Search among crystals that contain yttrium for a set formation energy

Target: a formation energy of −1.20 eV/atom, within 0.10 eV/atom, for one of 11 crystals that contain yttrium. Calculations are done one at a time with LDA in SIESTA. Each candidate already has a calculated mean nearest-neighbour distance. These are:

```
candidate    structure  mean nearest-neighbour distance (Å)
YNbO4             Cmmm                                2.010
Y3InAg2          P-3m1                                3.025
Y2Ni2SiTe          R3m                                2.548
YAlPd            P-62m                                2.728
Ba3Y2O5F2       I4/mmm                                2.349
YInO3              R32                                2.167
YInN2           P4/mmm                                2.375
YScN2             C2/m                                2.265
Y3ScCu4          Im-3m                                2.869
YAl2InN4          C2/m                                2.112
Y2Sc4AlInN8        P-1                                2.203
```

Earlier results for crystals that contain yttrium show that those with a larger mean nearest-neighbour distance mostly have a higher formation energy. This guides the choice.

The first calculation, for YAlPd, gives −0.91 eV/atom. The result is above target. Next comes YInN2, whose mean nearest-neighbour distance is smaller at 2.375 Å, and it gives −1.23 eV/atom. That matches. Search done after two runs.